## Identifying a crystal with a specified minimum direct gap among crystals of space group Pmn2_1

The minimum direct gap of 9 crystals of space group Pmn2_1 is calculated one candidate after another with r2SCAN in VASP, until one is within 0.2 eV of 5.2 eV. The table lists the mean atomic mass of the candidates, which is already available.

| candidate | mean atomic mass (u) |
|---|---|
| AlHO2 | 15.0 |
| InHO2 | 37.0 |
| GaInN2 | 53.1 |
| Cu2HgSiS4 | 60.5 |
| ZrGeO4 | 38.0 |
| AlBN2 | 16.5 |
| Ga2AsCl | 62.5 |
| AlInAsP | 61.9 |
| GaHO2 | 25.7 |

Earlier results for crystals of space group Pmn2_1 show that those with a higher mean atomic mass mostly have a smaller minimum direct gap. This was used to guide the choice.

For the first candidate, GaInN2, the result is 0.6 eV.

Because the result is too low, AlHO2 is calculated next, as its mean atomic mass of 15.0 u is lower. It gives 6.9 eV.

A straight line through the last two results puts the target at a mean atomic mass of about 25.3 u. Of the candidates left, GaHO2 comes nearest, with 25.7 u, and it gives 4.1 eV.

A straight line through the last two results puts the target at a mean atomic mass of about 21.5 u. Of the crystals left, AlBN2 comes nearest, at 16.5 u, and gives 5.2 eV.

The search ends here, as this crystal fits the target. In total, four runs were made.